The aim is to find, among 14 films with (001) faces, a crystal whose ionisation energy is 7.6 eV within 0.1 eV. Each candidate is calculated in turn with PBE in CP2K 2026.2.

Previous calculations give the mean nearest-neighbour distance of all candidates. They are shown in the following table.

<table>
<tr><th>candidate</th><th>crystal structure</th><th>film</th><th>mean nearest-neighbour distance (Å)</th></tr>
<tr><td>ZrTiO4(001)</td><td>P2/c</td><td>10.2 Å</td><td>1.9332</td></tr>
<tr><td>PbSe(001)</td><td>rock salt</td><td>15.4 Å</td><td>2.9896</td></tr>
<tr><td>SnTe(001)</td><td>rock salt</td><td>19.2 Å</td><td>3.0348</td></tr>
<tr><td>Hg(001)</td><td>bcc</td><td>9.4 Å</td><td>3.5042</td></tr>
<tr><td>TaNO(001)</td><td>P2_1/c</td><td>10.3 Å</td><td>1.9589</td></tr>
<tr><td>Ag4WO4(001)</td><td>I4/mmm</td><td>9.7 Å</td><td>2.1190</td></tr>
<tr><td>AlN(001)</td><td>rock salt</td><td>10.1 Å</td><td>2.0222</td></tr>
<tr><td>ZrHfO4(001)</td><td>–</td><td>7 Å, O at the surface</td><td>2.0124</td></tr>
<tr><td>YNbO4(001)</td><td>P2/c</td><td>10.5 Å</td><td>1.9592</td></tr>
<tr><td>GeSnO4(001)</td><td>P2_1/c</td><td>10.2 Å</td><td>1.8931</td></tr>
<tr><td>ZrSiO4(001)</td><td>I4_1/a</td><td>8.0 Å</td><td>1.7457</td></tr>
<tr><td>CaMoO4(001)</td><td>I4_1/a</td><td>8.7 Å</td><td>1.8966</td></tr>
<tr><td>HfO2(001)</td><td>I4_1/amd</td><td>10.5 Å</td><td>2.0576</td></tr>
<tr><td>HfGeO4(001)</td><td>I4_1/a</td><td>5.2 Å</td><td>1.8510</td></tr>
</table>

Earlier results for films with (001) faces show that those with a larger mean nearest-neighbour distance mostly have a lower ionisation energy. This guides the choice among the candidates.

The first candidate is HfO2(001), with an ionisation energy of 5.9 eV.

This result is too low, so the next candidate should have a smaller mean nearest-neighbour distance. It is ZrSiO4(001), with a mean nearest-neighbour distance of 1.7457 Å, and gives 7.5 eV.

This value is within the tolerance. The search ends with this crystal, after two runs.